Aim: find the strain along a shortest lattice vector under uniaxial stress at which BiSbTe3 (single layer) has a film height of 7.38 Å, within 0.01 Å. Calculations with PBEsol in GPAW. Runs can be set up at 0, +1, +2 and +4 %. Intermediate settings are not possible.

Initial setting +1 %. Result: 7.41 Å. Result too high, direction unknown from one point. Run at 0 % gives 7.43 Å.

A straight line through the last two runs reaches the target at about +2.5 %. Nearest available setting +2 %: 7.38 Å. That meets the target 7.38 Å within tolerance. Search stopped after three runs.